For ZrO2 (P4_2/mnm), the aim is to find the biaxial strain in the (100) plane at which the density comes to 5.40 g/cm³, within 0.01 g/cm³, using PET-OMat-S+D3(BJ) calculations in UPET 0.3.1. Within this work, runs are possible at -2.4, -1.2, 0, +1.2 and +2.4 % and at no other settings.

The first run, at 0 %, gives 5.29 g/cm³.

It is known that stretching a crystal usually lowers its density. With the present value too low, the next run therefore uses −2.4 %, which yields 5.39 g/cm³. This is within the tolerance, so the search ends here.